# Finding the strain along [001] under uniaxial stress that gives B8SbAsP6 (Amm2) a chosen effective hole mass

We ask at which strain along [001] under uniaxial stress the effective hole mass of B8SbAsP6 (Amm2) reaches 0.37 mₑ, within 0.01 mₑ, and answer with PBEsol calculations in VASP. The answer has to come from a fixed set of settings, because runs are possible only at -3.6, -2.4, -1.2 and 0 %.

We start with 0 % and obtain 0.28 mₑ. Our first choice is the setting at one end of the range, and the result is too low. Only one side is left to search. We continue with −2.4 %, which gives 0.37 mₑ. This result meets the target within the tolerance, and the search ends.